The goal is a density of 4.191 g/cm³ for Si6Ge3Sn2C (P1), with a tolerance of 0.009 g/cm³. We vary the biaxial strain in the (010) plane and calculate each case with PET-MAD-S 1.6 in UPET 0.3.1. The choice is restricted. Runs are possible at 0, +1, +2 and +3 %, and not at values in between.

The first run, at 0 %, gives 4.253 g/cm³. Here the result is too high. Since stretching a crystal usually lowers its density, we can tell where to look rather than guess. The next run uses +2 %, and it yields 4.138 g/cm³.

From the last two points, a straight line predicts the target at roughly +1.1 %. At +1 %, the nearest available setting, we get 4.195 g/cm³. That is close enough to 4.191 g/cm³, and we can stop here.

The runs described so far are gathered below. Each row is one run, listed in the order in which it was made.

| strain (%) | density (g/cm³) |
|---|---|
| 0 | 4.253 |
| 2 | 4.138 |
| 1 | 4.195 |